Crystals of four elements: matching a target refractive index

The task is to find which of 8 crystals of four elements has a refractive index of 2.30, within 0.01. The refractive index is calculated for one candidate at a time, with AK13 in VASP 6.6.1. All structures had first been relaxed with PBEsol. Earlier calculations give the minimum direct gap of each candidate. The table lists them.

```
candidate  structure  minimum direct gap (eV)
Ba2HfTiO6      Fm-3m                     2.99
Al2InBN4        P3m1                     1.65
Ba2TiSnO6      Fm-3m                     3.35
Al2GaInN4       P3m1                     1.89
Ba2ZrTiO6      Fm-3m                     2.90
ScAl2InN4       P3m1                     2.37
YAl2InN4        P3m1                     2.26
Ba2TiPbO6      Fm-3m                     1.89
```

Earlier results cover crystals of four elements. In them, a lower refractive index usually accompanies a larger minimum direct gap. That trend guides which candidate comes next.

The opening candidate is Ba2TiSnO6, with a result of 2.19. The result is too low. Next comes Al2GaInN4, with a smaller minimum direct gap of 1.89 eV. Its value is 2.24. That is too low. The next candidate has a smaller minimum direct gap. It is Al2InBN4, with a minimum direct gap of 1.65 eV. It gives 2.30. It matches the target of 2.30. The search stops after three runs.